A search was made for the biaxial strain in the (010) plane that brought the volume per atom of Ni3Mo (Pmmn) to 11.28 Å³, within 0.03 Å³, using calculations with PBEsol in VASP. No settings other than -2.4, -1.2, 0, +1.2 and +2.4 % could be used for the runs.

A first calculation was carried out at 0 % and gave 11.42 Å³. The current value was too high, and because stretching a crystal usually gives it more volume, the search turned to the side this implied. At -2.4 % the result was 11.13 Å³.

From a linear estimate based on the last two runs, the target was expected at about -1.2 %. The next run, at -1.2 %, gave 11.26 Å³. The value was within the tolerance, so the search concluded after three runs.